## Mean nearest-neighbour distance of ThPd3 (P6_3/mmc) as a function of share of Th replaced by Hf

Calculations with r2SCAN in the unnamed plane-wave code locate the share of Th replaced by Hf that brings the mean nearest-neighbour distance of ThPd3 (P6_3/mmc) to 2.8267 Å, within 0.0050 Å. The computed data cover only the settings 0, 25, 50, 75 and 100 %.

The first run, at 75 %, gives 2.8040 Å.

This is too low, and the direction is not yet known, so a second run is made at 100 %, giving 2.7950 Å.

The last step went the wrong way, so 50 %, on the other side, is next, giving 2.8251 Å.

As this lies within the tolerance, no further runs are needed. The search took three runs.

All runs are summarized below in the order in which they were carried out.

\begin{tabular}{lr}
\hline
share replaced (\%) & mean nearest-neighbour distance (Å) \\
\hline
75 & 2.8040 \\
100 & 2.7950 \\
50 & 2.8251 \\
\hline
\end{tabular}